From a set of 10 crystals that contain tin, a crystal with a volume per atom of 31.3 Å³ is sought, with a tolerance of 0.8 Å³. The volume per atom is computed for one candidate at a time using SCAN in VASP. The known values of mean atomic mass for the candidates are given below.

| candidate | structure | mean atomic mass (u) |
|---|---|---|
| Ge5SnPb4 | I-4m2 | 131.1 |
| Si3Ge3Sn2 | R3m | 67.4 |
| BaTi2SnO6 | P4/mmm | 44.8 |
| SiGe5Sn2 | Pm | 78.6 |
| HfSnO3 | P4mm | 69.0 |
| Ge5Sn2Pb3 | I-4m2 | 122.2 |
| Hf2SnC | P6_3/mmc | 121.9 |
| SiSn3O8 | Immm | 42.7 |
| SnO2 | Pa-3 | 50.2 |
| Si5Sn | I-4m2 | 43.2 |

In earlier results for crystals that contain tin, those with a higher mean atomic mass have mostly shown a larger volume per atom. The search makes use of this relation when selecting candidates.

BaTi2SnO6 is taken as the first candidate. The calculated volume per atom is 12.4 Å³. The value lies below the target. The search therefore moves to Ge5SnPb4, whose mean atomic mass of 131.1 u is higher, and obtains 31.2 Å³. This crystal is therefore the one sought, and the search ends after two runs.